Searching among crystals that contain gallium for a given minimum direct gap

The task was to find which of 13 crystals that contain gallium had a minimum direct gap of 1.5 eV, within 0.1 eV. The minimum direct gap was calculated with WC in FLEUR MaX-R8.1 for one candidate at a time. All crystals had first been relaxed with PBE, and these structures were then used for the calculations. Before the search began, the mean atomic mass of each candidate was known. It is given below.

```
candidate	structure	mean atomic mass (u)
Sc2GaInO6	P-3m1	37.04
SrGaGeH	P3m1	57.75
ScAl2GaN4	P3m1	28.08
GaInO3	P6_3/mmc	46.51
Ga2TlP3	I-4m2	72.79
GaPSe4	I-4	69.43
Ga3AsP2	I-4m2	57.67
SrYGaO4	I4mm	44.32
AlGa2InO6	R3	37.72
CaGaSiH	P3m1	34.72
GaP	wurtzite	50.35
Ga5As2P3	R3m	59.14
YScGa4N6	Cm	41.40
```

Since earlier results for crystals that contain gallium mostly paired a higher mean atomic mass with a smaller minimum direct gap, this was used to decide which candidate to try.

The first candidate was Ga3AsP2, with a calculated minimum direct gap of 0.9 eV. Since the result was below the target, I moved to a lower mean atomic mass and took GaP (50.35 u). This gave 1.2 eV. A straight line through the last two results put the target at a mean atomic mass of about 43.03 u. Of the remaining candidates, SrYGaO4 came closest, with 44.32 u, and it gave 4.0 eV. From a straight line through the last two results, the target corresponded to a mean atomic mass of about 49.70 u. Among the candidates left, GaInO3 was nearest at 46.51 u. Its result was 1.4 eV. Since this was close enough to 1.5 eV, this crystal was the one looked for and the search ended after four runs.